Sought here is the share of S replaced by Se that gives SrS (rock salt) a mean nearest-neighbour distance of 3.0025 Å within 0.0060 Å. The values come from PBEsol in Quantum ESPRESSO 7.5. Runs are possible only at 0, 25, 50, 75 and 100 %.

With 100 % as the starting point, the value is 3.0978 Å. With the first run at a limit of the range and its value too high, the remaining choices all lie on one side. The run at 75 % yields 3.0710 Å. From the last two results, a straight line suggests roughly 11 %. The nearest choice is 0 %, which gives 2.9842 Å. Following a straight line through the last two runs leads to about 16 %. At 25 %, nearest to that, the result is 3.0142 Å. Closest to the target of 3.0025 Å is 25 %, at 3.0142 Å, but it still lies outside the tolerance, as does the other neighbouring setting. The two settings, 0 % and 25 %, bracket the target. A straight line between their results meets it at about 15 %.

Run log, in chronological order:

\begin{tabular}{lr}
\hline
share replaced (\%) & mean nearest-neighbour distance (Å) \\
\hline
100 & 3.0978 \\
75 & 3.0710 \\
0 & 2.9842 \\
25 & 3.0142 \\
\hline
\end{tabular}